The volume per atom of WMoN2 (P-3m1) should reach 10.12 Å³, within 0.01 Å³. The strain along [0001] under uniaxial stress needed for this is found from PBE calculations in VASP. Calculations are available only at the following settings: -3.6, -2.4, -1.2 and 0 %.

Starting at 0 %, the value comes out as 10.17 Å³. The result is too high, and because stretching a crystal usually gives it more volume, the next setting is -1.2 %. It yields 10.12 Å³. The result meets the target of 10.12 Å³ within the tolerance, so no further run is needed. The search took two runs.